Which of these 11 point defects in crystals that contain nitrogen has a substitution energy of 0.9 eV, to within 0.2 eV? We work through them one at a time with LDA in Quantum ESPRESSO. The following table collects the distance to the site's neighbours of the candidates from earlier calculations.

\begin{tabular}{lrrr}
\hline
candidate & crystal structure & defect & mean distance to neighbours (Å) \\
\hline
Ti2Nb2CN3 & I4/mmm & P-doped, cell of 32 atoms & 2.3399 \\
HfNbCN & R3m & Mo-doped, cell of 28 atoms & 2.2224 \\
ZrHfCN & R3m & P-doped, cell of 28 atoms & 2.4339 \\
Sc3InN4 & Cmmm & Sn-doped, cell of 32 atoms & 2.2193 \\
ScAlN2 & R-3m & Hf-doped, +2\% biaxial strain in the (0001) plane, cell of 32 atoms & 2.1806 \\
YScN2 & P3m1 & Pb-doped, cell of 36 atoms & 2.4371 \\
TaNbCN & R3m & Cl-doped, cell of 28 atoms & 2.5266 \\
Al2InAsN2 & I-4m2 & Fe-doped, cell of 30 atoms & 2.0200 \\
GaN & Cmc2\_1 & Al-doped, +1.2\% biaxial strain in the (11-20) plane, cell of 32 atoms & 1.8966 \\
Si3Ge3N8 & Pm & S-doped, cell of 28 atoms & 2.3222 \\
YSc2N3 & I4/mmm & C-doped, cell of 30 atoms & 2.3121 \\
\hline
\end{tabular}

Earlier results for point defects in crystals that contain nitrogen show that those with a larger distance to the site's neighbours mostly have a higher substitution energy. We use this to guide the choice among the candidates.

For S-doped Si3Ge3N8, the first candidate, the substitution energy is 3.8 eV. The result is above the target. We move to a smaller distance to the site's neighbours and pick Fe-doped Al2InAsN2 (2.0200 Å), which gives 0.9 eV. That meets the target of 0.9 eV within the tolerance, and the search stops here.